At what share of Cl replaced by Br does the band gap of CsSrCl3 (Cm) reach 4.7 eV, within 0.1 eV? We answer this with calculations using PBEsol in GPAW. Only the following settings are available for runs: 0, 33.3, 66.7 and 100 %.

The run at 0 % comes first and gives 5.0 eV.

The result at the extreme setting exceeds the target, which leaves settings on a single side. Of these, 66.7 % is the next to run, and it returns 4.4 eV.

From a straight line through the last two points we estimate 33 %. The closest setting available is 33.3 %, giving 4.7 eV.

We have reached the target of 4.7 eV within the tolerance, which ends the search.